Finding a crystal with a chosen maximum zone-centre phonon frequency without LO shift among crystals of space group P3m1

The question here is which of 14 crystals of space group P3m1 has a maximum zone-centre phonon frequency without LO shift of 429.02 cm⁻¹, within 20.00 cm⁻¹. The maximum zone-centre phonon frequency without LO shift is calculated one candidate at a time with PET-OMAD-S in UPET 0.3.1.

Earlier calculations provide the bulk modulus for every candidate, as summarised below.

| candidate | bulk modulus (GPa) |
|---|---|
| Al3Sb2P | 59.0 |
| Al6Sb2AsP3 | 66.6 |
| MgCdHgS3 | 57.6 |
| HfMoPC | 211.8 |
| ScAl3Ga2N6 | 180.2 |
| Si4Ge3Pb2C3 | 90.5 |
| Al2InP2N | 93.2 |
| ScGa3In2N6 | 152.3 |
| GeSn2Te2Se | 37.9 |
| Ti3V3Al2C4 | 171.5 |
| CaGaSiH | 55.9 |
| Ga2In4Sb5P | 45.3 |
| TaNbWC3 | 310.6 |
| GePb5C4 | 72.5 |

In earlier results for crystals of space group P3m1, crystals with a higher bulk modulus were mostly found to have a higher maximum zone-centre phonon frequency without LO shift. This is taken into account when selecting the next candidate. The first candidate is Si4Ge3Pb2C3, and its maximum zone-centre phonon frequency without LO shift comes out as 736.65 cm⁻¹. This is too high, so a crystal with a lower bulk modulus is next: GeSn2Te2Se, whose bulk modulus is 37.9 GPa. It gives 151.65 cm⁻¹. That is below the target, so we choose Al6Sb2AsP3, whose bulk modulus of 66.6 GPa is higher. It gives 432.65 cm⁻¹. It matches the target of 429.02 cm⁻¹ within the tolerance, and the search stops after three runs.